Adjusting strain along [100] under uniaxial stress to set the minimum direct gap of Ba2TiSnO6 (Amm2)

The question was at which strain along [100] under uniaxial stress the minimum direct gap of Ba2TiSnO6 (Amm2) reached 1.916 eV, within 0.010 eV. It was answered with optB88-vdW calculations in CP2K. Runs were available for 0, +0.8, +1.6 and +2.4 %, and only for these.

Starting at 0 %, the calculation returned 2.149 eV. The value from the first run was too high. That run had used an extreme setting, so all remaining settings lay on one side of it, and +1.6 % came next, giving 1.996 eV. A linear estimate from the last two runs put the target at about +2.44 %. The run was made at +2.4 %, the closest setting available, and gave 1.923 eV. This was within the tolerance, and the search ended after three runs.